Among 11 crystals of space group P2/m, I look for one with a transverse speed of sound of 2.252 km/s, within 0.100 km/s, calculating one candidate at a time with MACE-MPA-0 in MACE.

The table below lists the mean nearest-neighbour distance of each candidate from earlier calculations.

<table>
<tr><th>candidate</th><th>mean nearest-neighbour distance (Å)</th></tr>
<tr><td>CoNi3Sn4</td><td>2.590</td></tr>
<tr><td>TaW2Mo</td><td>2.754</td></tr>
<tr><td>LiZnGa2</td><td>2.753</td></tr>
<tr><td>Al8CoNi4Ag</td><td>2.435</td></tr>
<tr><td>Li5PCl2</td><td>2.457</td></tr>
<tr><td>TaNb2VO8</td><td>1.974</td></tr>
<tr><td>HfTa2NbN4</td><td>2.207</td></tr>
<tr><td>ScAlGa2N4</td><td>2.110</td></tr>
<tr><td>FeNiS4</td><td>2.219</td></tr>
<tr><td>HfNb3</td><td>2.849</td></tr>
<tr><td>Ru5Si3Ge2</td><td>2.545</td></tr>
</table>

Among crystals of space group P2/m, a larger mean nearest-neighbour distance mostly goes with a lower transverse speed of sound, according to earlier results. That guides which candidate I try. The first candidate is Al8CoNi4Ag, with a transverse speed of sound of 3.677 km/s. Since the result lies above the target, I pick HfNb3, whose mean nearest-neighbour distance is larger at 2.849 Å. It gives 1.443 km/s. The linear estimate from the last two results points to a mean nearest-neighbour distance of about 2.699 Å. LiZnGa2 is nearest among those left, with 2.753 Å, and comes out at 1.519 km/s. Too low, so I move to a smaller mean nearest-neighbour distance. Ru5Si3Ge2 has 2.545 Å and comes out at 3.307 km/s. From the last two results, a straight line gives about 2.668 Å for the mean nearest-neighbour distance. I take CoNi3Sn4 (2.590 Å), the nearest candidate left, and get 2.251 km/s. It falls within the tolerance, so this crystal is the one, found after five runs.